We have 11 crystals that contain sulfur and want one whose transverse speed of sound is 2.883 km/s, give or take 0.040 km/s. The transverse speed of sound is calculated with r2SCAN in VASP, one candidate at a time. Here is the mean atomic mass of each candidate, which we already know:

| candidate | structure | mean atomic mass (u) |
|---|---|---|
| Pb3SeS2 | P-3m1 | 127 |
| CrAgS2 | R3m | 56 |
| Sn2TeS | P4/mmm | 99 |
| GaHgSbS | R3m | 106 |
| Cu2HgSiTe3S | Cm | 96 |
| AlGa2Ag3S6 | P31m | 57 |
| Ge2TeS | P4/mmm | 76 |
| Mg2ScCuS4 | I-42m | 36 |
| CdHg4S5 | Imm2 | 108 |
| AlAgS2 | P3m1 | 50 |
| TaS4 | P4/mcc | 62 |

Earlier results for crystals that contain sulfur show that those with a higher mean atomic mass mostly have a lower transverse speed of sound. We use this to guide the choice. The first candidate is Sn2TeS, and it gives 2.251 km/s. That is too low, so we moved to a crystal with a lower mean atomic mass: TaS4, at 62 u. It gives 3.265 km/s. Going by a linear estimate from the last two results, the target lies at a mean atomic mass of about 76 u. The best match left is Ge2TeS at 76 u, giving 2.870 km/s. So this is the crystal we were looking for, and the search ends after three runs.